Among 12 crystals of space group P6/mmm, one with a volume per atom of 13.12 Å³ (within 0.50 Å³) is sought. Candidates are calculated one after the other with r2SCAN in the unnamed plane-wave code. For each candidate, the mean atomic mass is already available:

| candidate | mean atomic mass (u) |
|---|---|
| Ni3CuSn2 | 79.51 |
| LaZn5 | 77.63 |
| LaPd2Ge3 | 94.94 |
| HfCo6Ge6 | 74.45 |
| TiB2 | 23.16 |
| Cu2W | 103.64 |
| YGa2 | 76.12 |
| LaRh3Si2 | 83.97 |
| TaB2 | 67.52 |
| LaPd2 | 117.25 |
| ScB2 | 22.19 |
| Al2Mo | 49.97 |

Since earlier results for crystals of space group P6/mmm show that a larger volume per atom is mostly found together with a higher mean atomic mass, the candidates were chosen accordingly.

For LaZn5, taken as the first candidate, 17.85 Å³ is obtained. To bring the result down, TaB2 was tried, having a lower mean atomic mass of 67.52 u. It gives 9.11 Å³. From a straight line through the two most recent results, a mean atomic mass of about 72.16 u is expected to meet the target. HfCo6Ge6, with 74.45 u, is nearest among those left and yields 12.83 Å³. This crystal meets the tolerance and is the one that was looked for.